The aim was to find the biaxial strain in the (001) plane at which the volume per atom of NiCu3Pt2 (Cm) reached 11.663 Å³, within 0.020 Å³. This was determined by calculations with EAM in LAMMPS. Only the settings -3, -2, -1 and 0 % were accessible to the calculations.

The search began at 0 %, where the result was 12.092 Å³. The current value was too high, and because stretching a crystal usually gives it more volume, the search turned to the side this implied. At -1 % the result was 11.953 Å³. From a linear estimate based on the last two runs, the target was expected at about -3.1 %. The next run, at -3 %, gave 11.676 Å³. The value was within the tolerance, so the search concluded after three runs.